## Matching a wanted shear modulus within a set of crystals of space group P-42m

Among 12 crystals of space group P-42m, we look for one with a shear modulus of 26.11 GPa, to within 3.00 GPa. Each candidate is calculated in turn with PET-OMat-S, using UPET 0.3.1. For each candidate the volume per atom is known from earlier calculations, and the values are as follows.

| candidate | volume per atom (Å³) |
|---|---|
| Ta2SiGe4Pb | 26.75 |
| Mn3ZnF8 | 12.14 |
| ScAlGa2N4 | 12.20 |
| AlGaIn2N4 | 13.46 |
| Ga4Sb2AsP | 26.07 |
| Li2HgI4 | 38.52 |
| Si2Ge5C | 19.63 |
| NaLi2ZrCuSe4 | 26.71 |
| Ga4SbAs2P | 24.55 |
| SrLiAl2InP4 | 24.00 |
| ScGaB2N4 | 9.16 |
| Cu2AuAsS4 | 20.05 |

We are guided by earlier results for crystals of space group P-42m, in which those with a larger volume per atom mostly show a lower shear modulus. Our first choice is Li2HgI4. The result is 4.52 GPa. We are below the target, so we move to a smaller volume per atom and take Ta2SiGe4Pb (26.75 Å³). The result is 9.44 GPa. Since the value is too low, we pick a candidate with a smaller volume per atom. That is Cu2AuAsS4, at 20.05 Å³, which yields 19.41 GPa. From a linear estimate based on the last two results, the target lies at a volume per atom of about 15.55 Å³. The nearest remaining candidate, AlGaIn2N4 with 13.46 Å³, gives 80.95 GPa. The straight line through the two most recent results meets the target at a volume per atom near 19.33 Å³. So Si2Ge5C is next, at 19.63 Å³, and it gives 53.50 GPa. Let us take stock. The results so far, read together with the guiding rule, place the wanted volume per atom between 19.63 Å³ and 20.05 Å³, with 26.11 GPa as the aim. No candidate we have not yet tried falls inside that window, so the search stops here. The nearest we came was 19.41 GPa, for Cu2AuAsS4.